Question: what biaxial strain in the (0001) plane gives CsGeCl3 (R3m) a strain normal to the plane of −1.4 %, within 0.2 %? The runs below use PBE as implemented in VASP 6.6.1. I can run calculations only at the following settings: -1.5, -0.75, +0.75 and +1.5 %.

At −1.5 %, the result is 1.8 %.

My current result is too high, and a crystal that is stretched in a plane usually gets thinner across it. I therefore chose −0.75 % and obtained 0.8 %.

From a straight line through the last two points, the target lies at roughly +0.90 %. I use +0.75 % and get −0.7 %.

A linear estimate from the two latest runs gives about +1.45 %. The closest setting I can use is +1.5 %. It gives −1.4 %.

The value is close enough to −1.4 %, so I end the search after four runs.